Which of 12 crystals of four elements has a minimum direct gap of 3.33 eV, within 0.10 eV? To answer this, we calculate the minimum direct gap with EV93 in VASP, one candidate at a time. Before these calculations, the structures had been relaxed with another method, r2SCAN.

For each candidate we already know the mean atomic mass, as the following table shows.

| candidate | structure | mean atomic mass (u) |
|---|---|---|
| Zn2GaIn3O8 | R-3m | 48.07 |
| CuBC4N4 | P-43m | 17.84 |
| Sc2CuAgO4 | P-6m2 | 40.67 |
| InBi2BrO4 | P4/mmm | 84.58 |
| MgCdSnS3 | P3m1 | 58.60 |
| La2MgSiO6 | R-3 | 42.62 |
| Zn2CdHgSe4 | R3m | 94.96 |
| Zr2Ti2SeS7 | Cm | 48.46 |
| CuAgBi2O4 | P-6m2 | 81.67 |
| La2CdSiO6 | R-3 | 51.43 |
| Ti2SiGeO8 | I-4m2 | 27.04 |
| InSb2BrO4 | P4/mmm | 62.78 |

The choice is guided by earlier results for crystals of four elements. In these, a higher mean atomic mass mostly comes with a smaller minimum direct gap. Our first choice is Sc2CuAgO4, and its minimum direct gap turns out to be 2.42 eV. Below the target: a lower mean atomic mass is needed, and Ti2SiGeO8, at 27.04 u, gives 2.81 eV. That is too low, so the next candidate should have a lower mean atomic mass: CuBC4N4, at 17.84 u. It gives 3.36 eV. This matches the target within the tolerance, so this crystal is the one we were looking for.